Runs with r2SCAN in VASP 6.6.1 are used to find the shear strain between [100] and [010] at which AlGaIn3P5 (Imm2) reaches a minimum direct gap of 1.476 eV. A deviation of up to 0.006 eV is accepted. Calculations are available only at 0, +1.8, +3.6 and +5.4 %.

The first run is at 0 %. It gives 1.563 eV.

The first run used an extreme setting. Its value was too high. Only settings on one side remain. The next run uses +3.6 %. It gives 1.480 eV. The tolerance is met. The search took two runs in total.